## Locating a crystal of required change in volume per atom among silver-doped crystals that contain selenium

Problem: from 13 silver-doped crystals that contain selenium, find a crystal with a change in volume per atom of -0.64 % (tolerance 0.10 %). The change in volume per atom is computed with PBEsol in the unnamed code for one candidate at a time. The table below gives the distance to the site's neighbours of every candidate, taken from earlier calculations.

\begin{tabular}{lrrr}
\hline
candidate & crystal structure & defect & mean distance to neighbours (Å) \\
\hline
Cu3AsSe4 & I-42m & Ag-doped, cell of 32 atoms & 2.54 \\
MgSe & zinc blende & Ag-doped, cell of 54 atoms & 2.60 \\
Zn2HgTe2Se & Cm & Ag-doped, +4.5\% biaxial strain in the (10-10) plane, cell of 24 atoms & 2.67 \\
In2Cu2SeS3 & C2 & Ag-doped, cell of 32 atoms & 2.51 \\
Cu2ZnSnSe4 & I-4 & Ag-doped, cell of 32 atoms & 2.54 \\
Zn5Te4Se & R3m & Ag-doped, cell of 40 atoms & 2.69 \\
InCuSe2 & I-42d & Ag-doped, cell of 40 atoms & 2.59 \\
Cu3PSe4 & Pmn2\_1 & Ag-doped, cell of 32 atoms & 2.58 \\
ZnHgTeSe & R3m & Ag-doped, cell of 28 atoms & 2.66 \\
CdCu2SnTe2Se2 & Fmm2 & Ag-doped, cell of 32 atoms & 2.65 \\
MnGa2Se4 & I-4 & Ag-doped, cell of 35 atoms & 2.58 \\
CdSe & rock salt & Ag-doped, cell of 32 atoms & 2.81 \\
Sn2Pb4Te5Se & P3m1 & Ag-doped, cell of 36 atoms & 3.03 \\
\hline
\end{tabular}

For silver-doped crystals that contain selenium, earlier results suggest that a larger distance to the site's neighbours usually comes with a smaller change in volume per atom, so the choice follows that trend. The calculation for Ag-doped Cu3PSe4, the first candidate, gives a change in volume per atom of 1.50 %. Since the value exceeds the target, we turn to a crystal with a larger distance to the site's neighbours, Ag-doped CdSe (2.81 Å). Its result is -0.67 %. Since this value is within the tolerance of the target, the crystal is the one sought, found after two runs.